**Finding the biaxial strain in the (010) plane that gives TiNbV2O8 (C2/m) a target strain normal to the plane**

This entry searches for the biaxial strain in the (010) plane at which TiNbV2O8 (C2/m) has a strain normal to the plane of 0.842 %, within 0.080 %. All runs use PET-OMat-S in UPET. Runs are available only at -1, -0.5, +0.5 and +1 %.

The search starts at +0.5 %. The result is -0.374 %. The value is too low, and a crystal that is stretched in a plane usually gets thinner across it. So -0.5 % comes next. It gives 0.438 %.

A linear estimate from the last two runs puts the target at about -1.00 %. The next run is at -1 %, the nearest setting. Result: 0.890 %. This meets the target of 0.842 %. No further runs.

Runs, in the order made:

| strain (%) | normal strain (%) |
|---|---|
| 0.5 | -0.374 |
| -0.5 | 0.438 |
| -1 | 0.890 |